We search for the share of Sb replaced by As at which the lattice parameter a of ZrTiAl2Sb2 (F222) reaches 5.352 Å within 0.004 Å, computing each run with r2SCAN in VASP 6.6.1. Runs are possible only at 0, 8.33, 12.5 and 25 %, and the search therefore stays within this set.

Starting at 0 %, we find 5.428 Å.

With the first setting at the edge of the range and its value too high, the search has only one direction to go. It proceeds to 12.5 %, which gives 5.394 Å.

From a linear estimate through the last two points, the target lies at about 27.9 %. At the nearest setting, 25 %, we find 5.353 Å.

This is close enough to the target of 5.352 Å, and the protocol ends after three runs.